Calculations with CHGNet 0.3.0 in the chgnet package show at which pressure the lattice parameter b of NbAl4Mo (P2) comes to 6.844 Å, within 0.006 Å. The available settings are 0, 2.5, 5, 7.5 and 10 GPa. No others can be used.

We start at 0 GPa. The result is 6.941 Å. A value that is too high calls for a change of setting. Since pressure usually shortens the lattice parameters, the change went toward 5 GPa. This gave 6.866 Å. A straight line through the last two runs reaches the target at about 6.5 GPa. The nearest available setting is 7.5 GPa. It gives 6.843 Å. This matches the target within the tolerance, so the search ends after three runs.

The runs are collected below in the order in which they were done.

| pressure (GPa) | b (Å) |
|---|---|
| 0 | 6.941 |
| 5 | 6.866 |
| 7.5 | 6.843 |